The aim is to find, among 10 crystals of space group R3m, one with a minimum direct gap of 4.20 eV (tolerance 0.10 eV). Candidates are calculated one by one using PBE0 in the unnamed code. All structures were relaxed with PBEsol in an earlier step, and were not relaxed again for these calculations.

For reference, the mean atomic mass of every candidate is given below.

```
candidate   mean atomic mass (u)
ScAgS2                        54
Li4CuAuSb2                    66
In2SbAs                      107
Zn5Te3S2                      77
Ti2Pt2SiGe                    98
MgZnTe2                       86
AlIn4Sb2P3                    82
AgSbS2                        73
MgZnO2                        30
SiC                           20
```

Earlier results for crystals of space group R3m show that those with a higher mean atomic mass mostly have a smaller minimum direct gap, and this guided the choice of candidates.

Starting with AlIn4Sb2P3, the calculated minimum direct gap is 0.67 eV. The value is below the target, so SiC is chosen for its lower mean atomic mass of 20 u. Its result is 4.85 eV. Draw a straight line through the last two results. It reaches the target near a mean atomic mass of 30 u. The closest remaining candidate is MgZnO2 (30 u), and it gives 3.90 eV. The search ended without a match. On the results gathered and the rule that guided the search, the wanted crystal should have a mean atomic mass between 20 u and 30 u, but none of the untried candidates falls in that range. The closest result was that of MgZnO2, at 3.90 eV.